To find where the volume per atom of GeC (P6_3mc) comes to 11.68 Å³, within 0.03 Å³, we vary the strain along [0001] under uniaxial stress and calculate each setting with PBEsol in the unnamed code. We can compute the crystal only at -4.5, -3, -1.5 and 0 %.

A first calculation at 0 % yields 11.88 Å³. The current value is too high. It is known that stretching a crystal usually gives it more volume, so the search shifts to −3 % and finds 11.60 Å³. A straight line through the last two runs reaches the target at about −2.1 %. The nearest available setting is −1.5 %, and it gives 11.74 Å³. The target of 11.68 Å³ falls in the gap between neighbouring settings −3 % and −1.5 %, and both results miss it by more than the tolerance. The search therefore settles on the nearer one, −1.5 %, with 11.74 Å³, and notes that a straight line between the two results meets the target at about −2.1 %.